**Data for Ga5InSe4S2 (Cm): minimum direct gap against biaxial strain in the (100) plane**

Calculations with PBE+D3(BJ) in GPAW 26.7.0 were used to determine the biaxial strain in the (100) plane at which the minimum direct gap of Ga5InSe4S2 (Cm) reaches 0.729 eV, within 0.010 eV. No settings other than 0, +1.2, +2.4 and +3.6 % were considered in the calculations.

A first run is made at 0 %. It gives 0.898 eV.
The extreme setting used first gave too high a value. Consequently, only the settings on one side were left to be tried, and the run with +1.2 % followed, yielding 0.812 eV.
By a linear estimate from the last two runs, the target lies at about +2.4 %. The run is made at the nearest available setting, +2.4 %, and gives 0.726 eV.
The target 0.729 eV is thereby reached within the tolerance, and no further runs were made.